Using VASP with PBEsol, I looked for the biaxial strain in the (001) plane at which the maximum zone-centre phonon frequency without LO shift of ZrHfO4 (Pmmn) came to 704.3 cm⁻¹, allowing a deviation of 3.0 cm⁻¹. Only the settings -2, -1, 0, +1 and +2 % were available for runs, so I could not check anything in between.

The first run, at 0 %, gave 663.2 cm⁻¹. The result fell short of the target, and I did not yet know which way to go, so I ran +1 % next to find out. It gave 648.1 cm⁻¹. A straight line through the last two runs reached the target at about -2.7 %. The nearest available setting was -2 %, which gave 706.1 cm⁻¹. With that run inside the tolerance, the search was complete after three runs.